At what shear strain between [11-20] and [1-100] does MoSi3C4 (P3m1) get a mean nearest-neighbour distance of 1.886 Å, within 0.001 Å? Calculations with r2SCAN in VASP 6.6.1 answer that. Settings other than 0, +2.25, +4.5 and +6.75 % could not be run, so only those values are covered.

Starting at +2.25 %, the result is 1.897 Å. To see which way to go from a value that is too high, a second run at +4.5 % is needed. It gives 1.891 Å. Drawing a straight line through the last two points puts the target near +6.4 %. At +6.75 %, the closest setting available, the result is 1.885 Å. Close enough: the result is within tolerance, and three runs were needed in total.